The question addressed here is at which pressure the lattice parameter a of ScTaGe2O6 (Fm-3m) comes to 7.93 Å within 0.01 Å. Calculations with PBE in GPAW provide the answer. Runs can be carried out at 0, 4, 8, 12 and 16 GPa, and at no other setting.

The first run, at 0 GPa, gives 8.06 Å. The value obtained so far is too high. Since pressure usually shortens the lattice parameters, the next run uses 8 GPa, which gives 7.94 Å. With the result inside the tolerance, the search is complete after two runs.